Which biaxial strain in the (0001) plane gives MoS2 (P6_3/mmc) the required maximum zone-centre phonon frequency without LO shift

The task is to find the biaxial strain in the (0001) plane at which the maximum zone-centre phonon frequency without LO shift of MoS2 (P6_3/mmc) reaches 458.3 cm⁻¹, within 0.5 cm⁻¹. PBE+D3(BJ) calculations in the unnamed plane-wave code provide the answer. The available runs cover 0, +0.75, +1.5 and +2.25 % and no settings in between.

At 0 %, the first run yields 469.1 cm⁻¹. The search opens at the extreme end of the range, and the result there is too high. That leaves settings on one side only. We run +1.5 % next and obtain 462.3 cm⁻¹. From the last two runs, a linear estimate gives about +2.38 %. The closest setting is +2.25 %, and it gives 458.6 cm⁻¹. This lies within the tolerance around the target of 458.3 cm⁻¹, so the search stops after three runs.